Using VASP 6.6.1 with PBEsol, we looked for the pressure at which TaVN2 (P3m1) attains a density of 9.30 g/cm³, accepting results within 0.01 g/cm³. Runs are available at 0, 1.5, 3 and 4.5 GPa and at no other settings.

The first run, at 1.5 GPa, gives 9.35 g/cm³.

The value so far is too high. Since pressure raises the density, the next run moved to 0 GPa, which gave 9.30 g/cm³. This is close enough to 9.30 g/cm³ to satisfy the tolerance, and the search stops at this point.